The task is to find which of 17 point defects in crystals that contain molybdenum has a change in volume per atom of 0.885 %, within 0.200 %. The change in volume per atom is calculated for one candidate at a time, with r2SCAN+D3(BJ) in VASP. Earlier calculations provide the distance to the site's neighbours for each of the candidates, which we collect in the table below.

```
candidate,crystal structure,defect,mean distance to neighbours (Å)
Mo4Te2Se3S3,P3m1,8.33% Sb,2.638
WMoSe2S2,P-6m2,"Cl-doped, cell of 24 atoms",2.532
WMoS4,Pmma,"N-doped, cell of 24 atoms",2.006
Mo2TeSeS2,P3m1,"Sb-doped, cell of 24 atoms",2.743
NbMo3S8,Pmm2,"Al-doped, cell of 24 atoms",2.417
W3MoTe6S2,Pm,8.33% Cl,2.706
W3MoSeS7,P3m1,14.3% Sb,2.877
NbMoSe2S2,P3m1,"W-doped, cell of 24 atoms",2.478
MoTeS,P6_3mc,"P-doped, cell of 24 atoms",2.407
Mo2TeS3,P3m1,"Se-doped, cell of 24 atoms",2.514
MoS2,R3m,"In-doped, cell of 36 atoms",2.578
TiMoTe2Se2,P3m1,"P-doped, cell of 24 atoms",2.391
TaMoTe2Se2,P3m1,"Br-doped, cell of 24 atoms",2.707
Mo4Te3S5,Cm,25% Sc,2.653
WMoSeS3,Cm,"Fe-doped, cell of 24 atoms",2.366
WMoSe4,Pmmn,6.25% Bi,2.858
W2Mo2Se7S,Pm,"As-doped, cell of 24 atoms",2.508
```

Since earlier results for point defects in crystals that contain molybdenum show that a larger distance to the site's neighbours mostly comes with a larger change in volume per atom, we choose the next candidate with this in mind. For the first candidate, P-doped MoTeS, the calculation gives -0.660 %. As this falls short, the next choice is In-doped MoS2, whose distance to the site's neighbours of 2.578 Å is larger, and its result is 2.160 %. A linear estimate based on the last two results gives a distance to the site's neighbours of about 2.501 Å, and As-doped W2Mo2Se7S, with 2.508 Å, is closest among the remaining candidates. Its result is -0.948 %. On a straight line through the last two points, the target corresponds to a distance to the site's neighbours of about 2.549 Å. We therefore take Cl-doped WMoSe2S2, whose distance to the site's neighbours of 2.532 Å is the closest left, and obtain 0.853 %. We have therefore found the crystal in question and can stop here.